Of 8 crystals of three elements, the one whose formation energy equals -1.69 eV/atom to within 0.04 eV/atom is to be identified. Calculations are done singly, with PBEsol using the unnamed code. For all candidates, the mean atomic mass is available in advance. The values are as follows.

| candidate | structure | mean atomic mass (u) |
|---|---|---|
| AgRhIr2 | P3m1 | 149 |
| V2Zn5In | C222 | 68 |
| Ti2AsC | R-3m | 46 |
| CuPtMo2 | Pmm2 | 113 |
| Mn2Fe2Co | I4mm | 56 |
| Cr2FeO4 | spinel | 32 |
| ZnSnAs2 | I-42d | 83 |
| HfNbC | R3m | 94 |

Previous results for crystals of three elements point to a common tendency, namely that a higher mean atomic mass mostly accompanies a higher formation energy. This informs the choice.

1. The first calculation, for HfNbC, yielded -0.59 eV/atom.
2. The value lies above the target. The next calculation was for Cr2FeO4, which has a lower mean atomic mass (32 u), and the result was -1.70 eV/atom.

The result matches the target of -1.69 eV/atom, so this is the crystal that was looked for. The search took two runs.